# Determination of the pressure at which Al5BN6 (P3m1) attains a specified change in volume per atom

For Al5BN6 (P3m1), the pressure is to be found at which the change in volume per atom equals −4.039 % within 0.100 %. Runs are made with r2SCAN in VASP 6.6.1. Runs are limited to the following settings: 2.5, 5, 7.5 and 10 GPa.

The initial run is carried out at 2.5 GPa and gives −1.086 %. At the outermost setting used in the first run, the value came out too high, which leaves only the settings on one side. Of these, 5 GPa is taken next and gives −2.116 %. The last two runs, joined by a straight line, put the target at roughly 9.7 GPa. The run is made at 10 GPa, the nearest available setting, and gives −4.030 %. The target of −4.039 % is thus reached within the tolerance, and the search ends here.